## Screening crystals of space group R-3m that contain carbon for a target Debye temperature

We search 8 crystals of space group R-3m that contain carbon for one with a Debye temperature of 511 K to within 30 K, computing each candidate in turn with PET-OMAD-S in UPET 0.3.1. The table lists each candidate with its known mean atomic mass.

\begin{tabular}{lr}
\hline
candidate & mean atomic mass (u) \\
\hline
ZrHf4C5 & 86.5 \\
ZnB12C2 & 14.6 \\
TiB12C2 & 13.4 \\
Hf5CN4 & 96.0 \\
Al2CS & 24.5 \\
Hf2AlC & 99.0 \\
Zr5CN4 & 52.4 \\
CdCN2 & 38.1 \\
\hline
\end{tabular}

Prior data on crystals of space group R-3m that contain carbon link a higher mean atomic mass with a lower Debye temperature in most cases. This relation directs the search.

The first candidate is ZnB12C2, with a Debye temperature of 1289 K. The result exceeds the target. We turn to ZrHf4C5, whose mean atomic mass is higher at 86.5 u, and obtain 523 K. This crystal meets the target of 511 K within the tolerance, so the search stops here.